This section identifies which of 8 crystals that contain oxygen has a band gap of 3.037 eV, within 0.300 eV. We calculated candidates one by one with HSEsol in the unnamed code. The crystal structures had been relaxed beforehand with LDA. The mean atomic mass of each candidate is known and given in the table.

| candidate | structure | mean atomic mass (u) |
|---|---|---|
| MnO2 | Pnma | 29 |
| RbVFeO6 | Imma | 32 |
| CO2 | P4_12_12 | 15 |
| ZrSiGe2O8 | Cmm2 | 33 |
| CO2 | P6_422 | 15 |
| SrEuCuO4 | I4mm | 52 |
| MgSiO3 | R-3 | 20 |
| SrLaCuO4 | I4mm | 51 |

Earlier results for crystals that contain oxygen show that those with a higher mean atomic mass mostly have a smaller band gap. We used this to guide the choice.

The first candidate is RbVFeO6. Its band gap is 0.000 eV. The result falls short of the target. MgSiO3, with its lower mean atomic mass of 20 u, gives 8.357 eV. A straight line through the last two results points to a mean atomic mass near 28 u. The nearest candidate left is MnO2 (29 u), and it gives 3.112 eV. It is therefore the crystal we were looking for. The search took three runs.